**Finding the strain along [001] under uniaxial stress that gives VCoSi (half-Heusler) the wanted mean nearest-neighbour distance**

We want to find the strain along [001] under uniaxial stress at which VCoSi (half-Heusler) has a mean nearest-neighbour distance of 2.3255 Å, give or take 0.0005 Å. To find it, we run PET-OMat-S+D3(BJ) in UPET 0.3.1. We can only run the calculation at a fixed set of settings, namely 0, +1, +2 and +3 %.

At 0 %, the first calculation comes out at 2.3222 Å. The current value is too low. It is known that stretching a crystal usually moves its atoms apart. Following that, the next setting is +1 %, with a result of 2.3255 Å. That's close enough to 2.3255 Å: +1 % gives 2.3255 Å, and we needed two runs.